Using PET-OMat-S in UPET, we will calculate the volume per atom of 12 crystals that contain tin one by one until we find one at 26.9 Å³, allowing a deviation of 0.7 Å³.

To guide the choice, the table below gives the known mean atomic mass for every candidate.

\begin{tabular}{lr}
\hline
candidate & mean atomic mass (u) \\
\hline
SnC (zinc blende) & 65 \\
Si5Sn2C (P-42m) & 49 \\
PdSn (CsCl type) & 113 \\
Cd2SnTe3 (I4/mmm) & 121 \\
VSiSnC (P3m1) & 52 \\
Ti3SnO8 (C222) & 33 \\
Cd2Sn2AsP3 (C2) & 79 \\
Ge2SnTe3 (Immm) & 108 \\
CrCuSn2O6 (R3) & 45 \\
ZnSn3S4 (Pm-3m) & 69 \\
SiSn3O8 (P2) & 43 \\
Cr4AlSnC2 (P-6m2) & 47 \\
\hline
\end{tabular}

Among crystals that contain tin, those with a higher mean atomic mass have mostly shown a larger volume per atom in earlier results. That rule guides the choice here.

1. Starting with Cd2SnTe3, the calculation yields 30.1 Å³.
2. That is too high, so next is a crystal with a lower mean atomic mass: Ge2SnTe3, at 108 u. It gives 29.0 Å³.
3. Using a straight line through the two latest results, the estimate is a mean atomic mass of about 83 u. Of the candidates left, Cd2Sn2AsP3 (79 u) is closest, and its result is 27.0 Å³.

That value is close enough to the target of 26.9 Å³, and this crystal is the one the search was after. It took three runs.